Search over biaxial strain in the (001) plane for a chosen volume per atom of WO3 (P4/ncc)

The question for this entry: at which biaxial strain in the (001) plane does the volume per atom of WO3 (P4/ncc) reach 14.28 Å³, within 0.04 Å³? We answer it with PBEsol calculations in the unnamed plane-wave code. Runs are possible only at 0, +1.2, +2.4 and +3.6 %.

A first calculation at 0 % yields 13.55 Å³. The value so far is too low. Since stretching a crystal usually gives it more volume, the next setting to try is +1.2 %, which gives 13.84 Å³. Going further in the same direction, we run at +3.6 % and obtain 14.29 Å³. That meets the target of 14.28 Å³ within the tolerance, so no further runs are needed.